Among 9 crystals that contain vanadium, the one with a formation energy of -3.1742 eV/atom, within 0.0900 eV/atom, was sought. The formation energy was calculated for one candidate at a time at the WC level with SIESTA 5.4.2. Earlier calculations provide the mean nearest-neighbour distance for every candidate. These values are given below.

| candidate | mean nearest-neighbour distance (Å) |
|---|---|
| Hf2VWO8 (Cmmm) | 1.98 |
| NbV3O10 (Amm2) | 1.73 |
| ScVSi2 (Pmn2_1) | 2.48 |
| ScVO4 (I4_1/amd) | 1.78 |
| ZrVSi2 (P2_1/m) | 2.51 |
| TiV2WO8 (Pm) | 1.91 |
| Ta3VSe10 (Amm2) | 2.36 |
| Nb3VO8 (C2/m) | 2.00 |
| Nb3VO8 (C222) | 1.97 |

The choice of the next candidate was based on earlier results for crystals that contain vanadium, according to which a larger mean nearest-neighbour distance is mostly accompanied by a higher formation energy. The search was started with Nb3VO8 (C222), giving -2.6938 eV/atom. The result lay above the target. Accordingly, a candidate with a smaller mean nearest-neighbour distance was selected, namely TiV2WO8 (1.91 Å), which gave -2.6079 eV/atom. Contrary to expectation, the value obtained for TiV2WO8 lies further from the target, showing that the mean nearest-neighbour distance alone does not govern the outcome. The search was continued. As the value was too high, ScVO4 was taken next because of its smaller mean nearest-neighbour distance of 1.78 Å. A value of -3.1280 eV/atom was obtained. This crystal is therefore the one that was sought, and the search was ended.